# Finding the biaxial strain in the (0001) plane that gives Hf4TaC2N3 (R-3m) a target mean nearest-neighbour distance

At what biaxial strain in the (0001) plane does Hf4TaC2N3 (R-3m) reach a mean nearest-neighbour distance of 2.2626 Å, to within 0.0010 Å? Calculations with PET-OMAD-S in UPET 0.3.1 can settle this. Only the following settings are available for the runs: 0, +0.8, +1.6 and +2.4 %.

Starting at 0 %, the run gives 2.2425 Å. The value so far is too low. Since stretching a crystal usually moves its atoms apart, the next setting to try is +0.8 %, and that gives 2.2492 Å.

A linear estimate from the last two runs says about +2.40 %. So the next run is at +2.4 %, the nearest available, giving 2.2631 Å. That is within the tolerance, so the search stops here.